### Matching a wanted shear modulus within crystals that contain selenium

Among 14 crystals that contain selenium, we are looking for a shear modulus of 37.1 GPa, within 1.0 GPa, calculating one candidate after another with PET-OMat-S in UPET. We already have the volume per atom for all candidates from earlier work, as follows.

\begin{tabular}{lrr}
\hline
candidate & structure & volume per atom (Å³) \\
\hline
InAgSe2 & P4/nmm & 23.3 \\
Mg3Cu3SeS5 & P3m1 & 20.9 \\
BaAg2Se2 & I4/mmm & 25.6 \\
Mg7PbTe2Se6 & Amm2 & 30.3 \\
CdSe & NiAs type & 24.1 \\
Cu4Se3C4SN4 & R3m & 19.5 \\
Cd2Sn2TeSe3 & Pmmm & 27.1 \\
BeSe & rock salt & 14.9 \\
TaNbSe8 & P422 & 22.9 \\
Pb6TeSe2S3 & P2/m & 29.5 \\
Zn2Cd2SeS3 & Fmm2 & 23.9 \\
Cu3AsSe3S & R3m & 21.2 \\
Pb4TeSeS2 & P3m1 & 37.6 \\
Be3HgSeS3 & P3m1 & 17.6 \\
\hline
\end{tabular}

Earlier results for crystals that contain selenium show that those with a larger volume per atom mostly have a lower shear modulus. We use this to guide the choice.

The first candidate is TaNbSe8, and it gives 33.4 GPa.

That is too low, so we moved to a crystal with a smaller volume per atom: Mg3Cu3SeS5, at 20.9 Å³. It gives 12.9 GPa.

The result for Mg3Cu3SeS5 moved away from the target, against the rule of thumb, so the volume per atom is not all that matters. We carry on with the search. To bring the value up to the target, we chose a crystal with a smaller volume per atom, namely BeSe at 14.9 Å³. The result is 48.7 GPa.

A linear estimate from the last two results points to a volume per atom near 16.8 Å³. The nearest remaining candidate is Be3HgSeS3 (17.6 Å³), which gives 37.4 GPa.

With that, we have found the crystal we wanted, and no further candidates need checking.